# Locating a wanted ionisation energy among films that contain nitrogen

The question addressed here is which of 12 films that contain nitrogen has an ionisation energy of 6.605 eV, within 0.100 eV. The ionisation energy is calculated with RPBE in SIESTA for one candidate at a time. The crystal structures used in these calculations had previously been relaxed with PBEsol. The band gap of each candidate, known from earlier calculations, is listed in the following table.

| candidate | crystal structure | film | band gap (eV) |
|---|---|---|---|
| Ta3N5(001) | Cmcm | 5.1 Å | 0.746 |
| GeSn2N4(010) | P2_1/m | 6.6 Å | 0.462 |
| ScInN2(010) | Pna2_1 | 10.6 Å | 1.838 |
| Y2AlInN4(11-20) | P3m1 | 9.0 Å | 1.242 |
| BN(110) | zinc blende | 14.0 Å | 2.536 |
| YSc2InN4(100) | I-4m2 | 6.9 Å | 0.951 |
| Sn3N4(0001) | P6_3/m | 3.4 Å | 1.412 |
| ScN(110) | rock salt | 9.5 Å | 0.426 |
| Al5AsP2N2(11-20) | R3m | 5.4 Å | 0.555 |
| AlN(110) | zinc blende | 7.7 Å | 2.458 |
| YScN2(010) | C2/m | 8.3 Å | 0.314 |
| Si3N4(0001) | P6_3/m | 4.4 Å | 1.227 |

Among films that contain nitrogen, a larger band gap has mostly gone together with a higher ionisation energy in earlier results, which provides a guide for the search.

The first candidate is YScN2(010), and its ionisation energy is calculated to be 2.296 eV.

This falls short of the target, and the search therefore turns to a crystal with a larger band gap, namely BN(110) (2.536 eV). Its result is 6.560 eV.

It follows that this is the crystal being looked for, found after two runs.